The search covers 9 crystals that contain tin, looking for one with a longitudinal speed of sound of 3.6 km/s, within 0.1 km/s. Each candidate is calculated separately with PET-OMat-S in UPET. We already have the mean atomic mass of each crystal, as listed here.

| candidate | structure | mean atomic mass (u) |
|---|---|---|
| Ni3Cu2AuSn2 | Pm | 92.2 |
| SiGe5Sn6 | Cm | 92.0 |
| HfPt2SnS8 | C2/m | 78.7 |
| Hf2GeSn | R3m | 137.1 |
| SiGe8SnC2 | Cm | 62.7 |
| Ti2SnP | P6_3/mmc | 61.4 |
| Ni3Au2Sn2 | Cm | 115.3 |
| SiSn3C4 | P-43m | 54.0 |
| NiAuSnBi | P3m1 | 145.8 |

A pattern from earlier results for crystals that contain tin helps here: those whose mean atomic mass is higher mostly have a longitudinal speed of sound that is lower. We begin with Hf2GeSn. Its longitudinal speed of sound comes out as 3.3 km/s. The value falls short, which calls for a lower mean atomic mass. Next comes Ni3Au2Sn2, with 115.3 u, and it yields 3.6 km/s. This is the crystal the search was looking for, found after two runs.